Which pressure gives GaInP2 (Cm) the minimum direct gap we want?

The task is to find the pressure at which GaInP2 (Cm) has a minimum direct gap of 1.713 eV, within 0.008 eV. I use r2SCAN in GPAW 26.7.0 for the calculations. I took crystal structures that had already been relaxed with PBEsol. You can choose among 0, 0.5, 1, 1.5 and 2 GPa, since these are the settings at which runs can be done.

Starting at 0 GPa, I obtain 1.567 eV. Because the first setting was already the last one available in its direction, a value that is too low leaves me with one side to search. I pick 0.5 GPa and obtain 1.607 eV. I fit a straight line to the last two runs and read off about 1.82 GPa. The run at 2 GPa, the nearest available setting, gives 1.718 eV. This meets the target of 1.713 eV within the tolerance, and the search stops.